Among 8 crystals that contain lutetium, one is sought whose band gap equals 2.003 eV within 0.090 eV. Each candidate is calculated in turn with AM05 in VASP. Before these calculations, the structures had been relaxed with PBEsol.

The mean atomic mass of each candidate is already known and is listed in the table below.

```
candidate	structure	mean atomic mass (u)
LuVCd	I4mm	112.8
Lu4AlGaIn4N10	Pm	69.8
LuInTe2	I4/mcm	136.2
LuTlTe2	I4/mcm	158.6
LuScSi2O7	C2	35.3
Cs3La2LuS6	C2/m	87.0
CsLuS2	R-3m	93.0
Cs3LaLu2S6	C2/m	90.0
```

Among crystals that contain lutetium, a higher mean atomic mass has mostly gone with a smaller band gap in earlier results, and the search makes use of this. For the first candidate, Cs3La2LuS6, the calculated band gap is 2.301 eV. The result lies above the target, so the search turns to CsLuS2, whose mean atomic mass of 93.0 u is higher. Its calculated value is 1.997 eV. This crystal meets the target of 2.003 eV within the tolerance, and the search ends after two runs.